The question is which of 11 crystals of space group R3m that contain phosphorus has a basal-plane lattice thermal conductivity at 300 K of 23.0 W/(m K), within 2.0 W/(m K). The basal-plane lattice thermal conductivity at 300 K is calculated for one candidate at a time with PBEsol in the unnamed plane-wave code.

From earlier calculations, the transverse speeds of sound of the candidates are as follows.

| candidate | transverse speed of sound (km/s) |
|---|---|
| Al7As6P | 3.383 |
| Ga3In2As2P3 | 2.794 |
| Al5As3P2 | 3.617 |
| In7Sb2As4P | 2.056 |
| GaIn6P7 | 2.683 |
| AlGa4P5 | 3.683 |
| Ga3In2P5 | 3.062 |
| In5As3P2 | 2.319 |
| Ga5SbAsP3 | 2.942 |
| In7As6P | 2.216 |
| In4SbAs2P | 2.119 |

In earlier results for crystals of space group R3m that contain phosphorus, the basal-plane lattice thermal conductivity at 300 K is mostly higher where the transverse speed of sound is higher. This is used to choose the next candidate.

A first calculation, for Ga3In2As2P3, yields a basal-plane lattice thermal conductivity at 300 K of 19.4 W/(m K). With the result too low, Ga5SbAsP3 is chosen for its higher transverse speed of sound of 2.942 km/s. It yields 22.2 W/(m K). Its value matches the target of 23.0 W/(m K) within the tolerance, so the search ends here.